We ask what thickness of a film with (110) faces brings the electron affinity of MgO (rock salt) to 2.60 eV, allowing a deviation of 0.01 eV. The answer is sought through calculations with PBE in Quantum ESPRESSO. Only the settings 6, 7.5, 9 and 10.5 Å are open to calculation, which means that the value in question has to be located within this fixed set.

The search opens with a run at 6 Å, which gives 2.77 eV. The search began at an end of the available settings, where the result proved too high. With every remaining option on the opposite side, the natural next step was 7.5 Å, and it produced 2.74 eV. The last step went the right way but not far enough, so the next run goes further, to 9 Å. It gives 2.64 eV. The direction was right but the step too small, so the next run is made further on, at 10.5 Å, and gives 2.60 eV. This lies within the tolerance, and the search ends here.

For reference, the table below lists every run discussed so far, arranged in the sequence in which each was made.

```
thickness (Å)	electron affinity (eV)
6	2.77
7.5	2.74
9	2.64
10.5	2.60
```